# The volume per atom of Ba2YNbO6 (Fm-3m) as a function of biaxial strain in the (110) plane: locating a target value

Using PBEsol in SIESTA 5.4.2, we search for the biaxial strain in the (110) plane at which the volume per atom of Ba2YNbO6 (Fm-3m) equals 14.754 Å³, give or take 0.030 Å³. Calculations are available only at -1.5, -0.75, 0, +0.75 and +1.5 %, so the answer has to be one of these settings.

At 0 %, the starting point, the result is 14.896 Å³. With the value too high, the relevant fact is that stretching a crystal usually gives it more volume. Accordingly the next run uses -1.5 %, giving 14.615 Å³.

Drawing a straight line through the last two results, we expect the target near -0.76 %. We therefore run at -0.75 %, the closest available setting, and obtain 14.758 Å³. Since this is within the tolerance of the target value, the search is complete after three runs.